### Target density of states near the Fermi level: candidates from crystals that contain platinum

This search goes through 12 crystals that contain platinum one at a time, calculating the density of states near the Fermi level with r2SCAN in the unnamed code, until one reaches 0.601 states/eV per atom within 0.040 states/eV per atom. Known values of mean atomic mass for all candidates:

```
candidate      structure  mean atomic mass (u)
Al3CuPtRh           P4mm                  73.7
NbPtMo2           P4/mmm                 120.0
PtIrRu3Si5          P4mm                  83.1
Ga2Pt       antifluorite                 111.5
LiCdPt6           P4/mmm                 161.2
AlPt            I4_1/amd                 111.0
VPt                 Pmma                 123.0
AgPt3             I4/mmm                 173.3
TaPt3         Cu3Au type                 191.5
DyPtBi      half-Heusler                 188.9
Al3CuPt             P3m1                  67.9
TiAlCuPt           F-43m                  83.4
```

The choice is steered by earlier results for crystals that contain platinum, in which mean atomic mass and density of states near the Fermi level mostly rise together, a higher mean atomic mass going with a higher density of states near the Fermi level.

First up is VPt, which gives 0.965 states/eV per atom. Too high. Moving to a lower mean atomic mass, we try AlPt (111.0 u), which gives 0.183 states/eV per atom. By a linear estimate the target sits at a mean atomic mass of about 117.4 u, so the next candidate is NbPtMo2, with 120.0 u, the nearest of those left. Result: 0.953 states/eV per atom. The last two results, joined by a straight line, point to a mean atomic mass of about 115.9 u. Running Ga2Pt (111.5 u), the nearest remaining, gives 0.355 states/eV per atom. Search ended with nothing in range. To reach 0.601 states/eV per atom, the crystal would need a mean atomic mass somewhere between 111.5 u and 120.0 u, judging by the results so far and the rule we have followed. No untried candidate falls there. Best result: 0.355 states/eV per atom, for Ga2Pt.